We look for the biaxial strain in the (001) plane that brings the band gap of Al3Ga3SbAs5 (Cm) to 0.941 eV, allowing a deviation of 0.008 eV. Each run uses r2SCAN in VASP. Calculations can only be carried out at the following settings: -1, 0, +1 and +2 %.

The first run, at 0 %, gives 0.920 eV. The first result falls short of the target. A second point is needed to see the direction, so we calculate at +2 % and get 0.791 eV. That step was in the wrong direction. On the other side, at -1 %, the result is 0.959 eV. No setting meets the target. The target of 0.941 eV falls between the results for -1 % and 0 %, two neighbouring settings, yet both miss it by more than the tolerance. The nearest result comes from -1 %, at 0.959 eV, and a straight line between the two gives roughly -0.5 %.

To close, the runs are gathered in one table, kept in the order in which they were made.

```
strain (%)  band gap (eV)
0                   0.920
2                   0.791
-1                  0.959
```